**Pressure as a control parameter for the volume per atom of Ga2InBN4 (Cm)**

Calculations at the PBE+D3(BJ) level with VASP 6.6.1 were used to find the pressure for which the volume per atom of Ga2InBN4 (Cm) equals 10.792 Å³ to within 0.060 Å³. Only the settings 0, 5, 10 and 20 GPa could be sampled in the calculations.

The search was started at 0 GPa, where 10.950 Å³ was found.

The value obtained so far was too high. Since pressure lowers the volume per atom, the search moved to 5 GPa, which gave 10.655 Å³.

The search ends without a suitable setting. The target of 10.792 Å³ lies between the results for the neighbouring settings 0 GPa and 5 GPa, but neither of them is within the tolerance. The closest result, 10.655 Å³, is obtained with 5 GPa. Linear interpolation between the two results places the target at approximately 2.7 GPa.